V2MoO8 (Cmm2): band gap controlled by strain along [100] under uniaxial stress

Which strain along [100] under uniaxial stress gives V2MoO8 (Cmm2) a band gap of 2.273 eV, to within 0.008 eV? GLLB-SC runs in GPAW 26.7.0 settle this. Structures had been relaxed with r2SCAN before these calculations. Runs are possible only at the following settings: -1.5, -0.75, 0, +0.75 and +1.5 %.

First run: +1.5 %, giving 2.152 eV. The value from the first run, taken at an end of the range, is too low. This leaves the settings on one side only, and +0.75 % comes next, giving 2.188 eV.

By a straight line through the last two points, the target lies at about −1.02 %. −0.75 % is nearest and gives 2.268 eV. This lies within the tolerance of the target, so no further run is needed. Total: three runs.